Here the question is at which biaxial strain in the (001) plane the band gap of Li2BiAsF12 (P-1) comes to 5.063 eV (within 0.005 eV). Calculations with B3LYP in the unnamed code provide the answer. We used structures that had previously been relaxed with PBE. Runs are available at -0.8, 0, +0.8 and +1.6 % and at no other settings.

Beginning at +1.6 %, we find 4.971 eV. Because the first run was already at a limit of the range and came out too low, the remaining choices all fall on one side. +0.8 % was next in line and produced 5.005 eV. The linear estimate based on the last two runs is about −0.56 %. Running at −0.8 %, the nearest setting on offer, gives 5.062 eV. This meets the target of 5.063 eV within the tolerance, which concludes the search.